### Screening crystals of space group Cmmm for a target volume per atom

In this exercise, we search 10 crystals of space group Cmmm for one with a volume per atom of 13.2 Å³, to within 0.3 Å³. Each candidate is calculated separately with PBE in VASP 6.6.1.

For every candidate, the mean atomic mass is known in advance. Here are the values:

| candidate | mean atomic mass (u) |
|---|---|
| Ag2PbPBr | 107 |
| MgSb2O6 | 40 |
| TiRe | 117 |
| TiCr6Sn6 | 82 |
| ScAlGaN3 | 31 |
| Mn2Hg2N | 105 |
| Sc2AlInN4 | 36 |
| TiMoN | 53 |
| HfTiCo4Si4 | 57 |
| NbSi | 60 |

We pick candidates with one trend in mind. In earlier results for crystals of space group Cmmm, a higher mean atomic mass mostly came with a larger volume per atom.

First we calculate TiRe and obtain 15.2 Å³. Since we are above the target, we move to a lower mean atomic mass and try Mn2Hg2N, with a mean atomic mass of 105 u. This gives 18.0 Å³. Mn2Hg2N does not follow the rule of thumb and moves us away from the target. The mean atomic mass is only a rough guide, so we carry on. We need a lower result, which points to a lower mean atomic mass. TiCr6Sn6, with 82 u, gives 17.9 Å³. We need a lower result, which points to a lower mean atomic mass. TiMoN, with 53 u, gives 12.3 Å³. The last two results, joined by a straight line, point to a mean atomic mass of about 58 u. Among those left, HfTiCo4Si4 is closest at 57 u. It gives 13.1 Å³. This lies within the tolerance of the target, so we have found our crystal.